Sought here is the pressure that gives Ba2SnO4 (I4/mmm) a lattice parameter a of 4.22 Å within 0.01 Å. The values come from PBEsol in CP2K. Runs are possible only at 0, 1.5, 3 and 4.5 GPa.

With 4.5 GPa as the starting point, the value is 4.15 Å. The value so far is too low. Since pressure usually shortens the lattice parameters, the next run moves to 3 GPa, which gives 4.17 Å.

From the last two results, a straight line suggests roughly -0.8 GPa. The nearest choice is 0 GPa, which gives 4.22 Å. This falls within the tolerance, so the search for 4.22 Å ends with three runs.